At which biaxial strain in the (0001) plane does the in-plane stress of ZnCu6Ge (P-6m2) reach -5.149 GPa, within 0.500 GPa? PBEsol calculations in GPAW 26.7.0 answer this. Runs are possible at -1.6, -0.8, +0.8 and +1.6 %, and at no other setting.

At +1.6 %, the first calculation yields 4.084 GPa.

We know that more stretching needs more tensile stress. With the current value too high, this points to +0.8 %, which yields 2.155 GPa.

The last two runs, joined by a straight line, reach the target near -2.23 %. The run at -1.6 %, the nearest setting, returns -5.111 GPa.

That is close enough to the target -5.149 GPa, and the search ends. It takes three runs in total.

The following table collects the runs in the sequence in which they are carried out.

```
strain (%)  in-plane stress (GPa)
1.6                         4.084
0.8                         2.155
-1.6                       -5.111
```